We looked for a crystal with a band gap of 5.160 eV, within 0.200 eV, among 11 crystals of three elements. Each candidate was calculated in turn with HSE06@PBE in GPAW. The crystal structures had been relaxed beforehand with LDA.

The mean atomic mass of each candidate was already known and is listed in the following table.

```
candidate  structure  mean atomic mass (u)
Be2TeSe           Cm                  56.1
CsKCl2        P4/mmm                  60.7
AlB2N3        P6_3mc                  15.1
Lu2CdS4       spinel                  84.4
Y2Si3O9     P6_3/mcm                  29.0
MgZnO2         Fd-3m                  30.4
Li7TaS6           R3                  30.1
GaNO4         P3_121                  24.6
CdZnS2         P-4m2                  60.5
Al5InN6         P3m1                  27.8
GaInP2        Pmn2_1                  61.6
```

For crystals of three elements, earlier work had found that the band gap tended to be smaller when the mean atomic mass was higher. This served as a guide in choosing candidates.

1. A first calculation, for Lu2CdS4, gave a band gap of 2.088 eV.
2. The result fell short of the target, and a candidate with a lower mean atomic mass was chosen, CdZnS2 at 60.5 u. This gave 2.643 eV.
3. The value lay below the target. The next candidate therefore had a lower mean atomic mass: Li7TaS6, with 30.1 u, which gave 2.333 eV.
4. For Li7TaS6, the value moved away from the target rather than toward it. This showed that the mean atomic mass did not decide everything, and the search was continued. Since the result was too low, the search moved to AlB2N3, a crystal with a lower mean atomic mass of 15.1 u. Its value was 5.147 eV.

This crystal matched the target, and the search was complete after four runs.